Screening crystals that contain magnesium for a target band gap

Search among 11 crystals that contain magnesium for a band gap of 1.711 eV (tolerance 0.200 eV). Each candidate run separately, PBEsol in SIESTA 5.4.2. From earlier calculations, mean nearest-neighbour distance is already available for each candidate:

```json
[
  {"candidate": "MgCo2S4 (spinel)", "mean nearest-neighbour distance (Å)": 2.275},
  {"candidate": "Mg5Ag3 (Amm2)", "mean nearest-neighbour distance (Å)": 2.827},
  {"candidate": "Mg4SiGe (P4/mmm)", "mean nearest-neighbour distance (Å)": 2.760},
  {"candidate": "Mg3SiTe (Pm-3m)", "mean nearest-neighbour distance (Å)": 2.715},
  {"candidate": "MgOsO3 (R-3)", "mean nearest-neighbour distance (Å)": 1.990},
  {"candidate": "SrMg3 (P6_3/mmc)", "mean nearest-neighbour distance (Å)": 3.284},
  {"candidate": "NaMgF3 (cubic perovskite)", "mean nearest-neighbour distance (Å)": 2.127},
  {"candidate": "MgTiPt2 (P4/mmm)", "mean nearest-neighbour distance (Å)": 2.725},
  {"candidate": "MgZnF4 (P-42_1m)", "mean nearest-neighbour distance (Å)": 2.012},
  {"candidate": "MgMoH2O5 (P-1)", "mean nearest-neighbour distance (Å)": 1.547},
  {"candidate": "Mg2SeS (C2/c)", "mean nearest-neighbour distance (Å)": 2.631}
]
```

Earlier results for crystals that contain magnesium show that a larger mean nearest-neighbour distance mostly goes with a smaller band gap. This guides the choice of candidates here.

1. The first candidate, NaMgF3, gives 5.914 eV.
2. Too high, so the search moves to a larger mean nearest-neighbour distance. Mg5Ag3, with 2.827 Å, gives 0.000 eV.
3. A line through the last two points gives mean nearest-neighbour distance near 2.624 Å. Mg2SeS, at 2.631 Å, is nearest. Result 2.148 eV.
4. Estimate by straight line: mean nearest-neighbour distance ≈ 2.671 Å. Next Mg3SiTe (2.715 Å): 0.354 eV.

After four runs, the search ends here. Judging by the results to date and the rule used to choose candidates, the mean nearest-neighbour distance of the wanted crystal should lie between 2.631 Å and 2.715 Å, but no remaining candidate has a mean nearest-neighbour distance in that interval. The nearest was Mg2SeS, with 2.148 eV.